We want to know at what biaxial strain in the (001) plane the minimum direct gap of Si11Ge (Cm) comes to 0.924 eV, give or take 0.005 eV. To find out, we run r2SCAN in VASP. The available settings are -2.4, -1.6, -0.8 and 0 %. Nothing in between can be computed.

At 0 %, our first calculation gives 0.857 eV. The first run, at the outermost setting, gave a value that is too low. With that, the search can only move in one direction. Next comes -0.8 %, with a result of 0.894 eV.

A straight line through the last two runs reaches the target at about -1.45 %. The nearest setting available is -1.6 %, which gives 0.922 eV. This is within the tolerance of the target, so the search stops here.